Task: find the strain along [100] under uniaxial stress at which the mean nearest-neighbour distance of TaP (I4_1md) reaches 2.4987 Å, within 0.0007 Å. Calculations use PBEsol in GPAW 26.7.0. We can run at -4.5, -3, -1.5 and 0 % and at no other setting.

Run 1 at 0 % gives 2.5121 Å. Current result: too high. From physics, stretching a crystal usually moves its atoms apart. So the search moves to -3 %. Result: 2.5047 Å. A straight line through the last two runs reaches the target at about -5.4 %. The nearest available setting is -4.5 %. It gives 2.4985 Å. This is within the tolerance. The search ends after three runs.